We look for a crystal with an elastic constant C33 of 98 GPa, within 10 GPa, among 11 crystals that contain magnesium. Each candidate is calculated separately with WC, using SIESTA.

The table below gives the volume per atom of each candidate, taken from earlier calculations.

```
candidate,volume per atom (Å³)
MgHgS2 (P-4m2),24.4
MgGeAs2 (I-42d),25.3
MgZrN2 (R-3m),11.5
MgHgSe2 (P3m1),28.3
MgHgTe2 (P3m1),34.8
MgSnN2 (R-3m),11.5
MgTe (NiAs type),26.5
Mg2TeSe (R3m),30.3
CaMg2Sb2 (P-3m1),28.1
MgGeN2 (R3m),12.3
MgHgO2 (R-3m),13.4
```

Previous work on crystals that contain magnesium indicates that a larger volume per atom usually accompanies a lower elastic constant C33. This relation helps decide which candidate to try next.

We begin with MgHgSe2, for which the calculation gives 69 GPa. To raise the value toward the target, we move to a smaller volume per atom with MgTe, whose volume per atom is 26.5 Å³. Its result is 98 GPa. This crystal is therefore the one that was looked for, and the search ends here.